## Matching a set electron affinity among films that contain arsenic

The question is which of 11 films that contain arsenic reaches an electron affinity of 4.74 eV, within 0.02 eV. Candidates are calculated one after another using LDA in VASP 6.6.1. Structures were relaxed beforehand with r2SCAN.

The candidates, with band gap as known from earlier calculations:

```
candidate          crystal structure    film  band gap (eV)
AlGa2Sb2As(11-20)               P3m1   8.5 Å            0.7
CdSnAs2(11-20)                  R-3m   4.0 Å            1.2
Ga2In3As5(100)                  Imm2   8.4 Å            0.9
Ga5AsP3N(100)                   Imm2   7.5 Å            0.4
In3AsP2(010)                    Imm2  12.6 Å            0.7
GaAs(110)                zinc blende  16.0 Å            0.8
In3SbAsP(100)                   Imm2   8.7 Å            0.5
Al4SbAsP2(11-20)                 R3m  10.1 Å            0.4
Ga3As2P(100)                   I-4m2   4.0 Å            1.5
Al4As3P(010)                      Cm   6.0 Å            1.1
GaAlAs2(11-20)                  P3m1  16.0 Å            1.1
```

In films that contain arsenic, band gap is a useful guide, since earlier results mostly pair a larger band gap with a smaller electron affinity.

1. First candidate: Ga2In3As5(100), with an electron affinity of 4.25 eV.
2. Since the value is too low, Ga5AsP3N(100) is tried next for its smaller band gap of 0.4 eV. It gives 4.73 eV.

Found after two runs: this crystal is within the tolerance of the target value.